Among 12 crystals of space group C2/m, we search for one whose volume per atom is 23.160 Å³ within 0.500 Å³. The candidates are calculated one by one with WC, using SIESTA. The table below lists the mean atomic mass of each candidate, which is already known.

```
candidate   mean atomic mass (u)
ZrHfC2                     73.43
Ba2YTaO6                   64.05
MnCuO2                     37.62
ZrHf4O10                   64.34
KTlO                       86.49
Se                         78.97
Cr6C5                      33.82
HfTiCN                     63.09
Li3AlGa2S6                 31.63
BiSb6                     134.22
ZrTi3N4                    36.36
Ge3SnSe4                   81.56
```

Earlier results suggest a useful rule for crystals of space group C2/m: those with a higher mean atomic mass mostly have a larger volume per atom. The search followed this rule. For HfTiCN, the first candidate, the calculated volume per atom is 10.913 Å³. Since the value is too low, the next choice is BiSb6, with a higher mean atomic mass of 134.22 u. Its result is 30.034 Å³. Too high, so we move to a lower mean atomic mass. The candidate KTlO has 86.49 u and gives 23.315 Å³. This crystal therefore meets the requirement, which completes the search after three runs.